This search goes through 16 films that contain tin looking for a work function of 5.357 eV (tolerance 0.040 eV). Each candidate is calculated on its own, using PBEsol in VASP. Below is the mean nearest-neighbour distance per candidate, as found in earlier calculations.

| candidate | crystal structure | film | mean nearest-neighbour distance (Å) |
|---|---|---|---|
| Si2Sn(110) | I4/mmm | 4.7 Å | 2.6085 |
| Sn4SeO7(100) | – | 11 Å, Se at the surface | 2.1133 |
| RuSn2(101) | I4/mcm | 10.6 Å | 2.7017 |
| Li2Hf3Sn5(11-20) | – | 8 Å, Li at the surface | 3.0229 |
| Ni3Sn2Sb2(001) | C2/m | 15.3 Å | 2.5563 |
| Sn4PbSe5(100) | I4/mmm | 6.3 Å | 2.8209 |
| InPdSn2(11-20) | P-3m1 | 6.7 Å | 2.7252 |
| Si2GeSnC2(010) | Cm | 5.2 Å | 1.9822 |
| CuAg2Sn(010) | P2_1/m | 9.1 Å | 2.7147 |
| CuAuSn(001) | I4/mmm | 12.8 Å | 2.7032 |
| PdSn4(110) | Ccce | 8.4 Å | 2.6947 |
| NiSnTe2(001) | – | 13 Å, Ni at the surface | 2.6502 |
| Li2AgSn2(001) | I4_1/amd | 19.8 Å | 2.7224 |
| CuAuSn2(010) | Pnnm | 10.9 Å | 2.6468 |
| Au3Sn8Bi4(001) | – | 10 Å, Bi at the surface | 2.8011 |
| SnSb3(0001) | – | 15 Å, Sn at the surface | 2.9276 |

For films that contain tin, past results show mean nearest-neighbour distance and work function mostly moving in opposite directions: a larger mean nearest-neighbour distance, a smaller work function. That steers the search.

Li2Hf3Sn5(11-20) goes first and gives 3.562 eV. Below target. Next is Sn4SeO7(100), with a smaller mean nearest-neighbour distance (2.1133 Å). Result: 5.342 eV. This is the crystal we were looking for, found after two runs.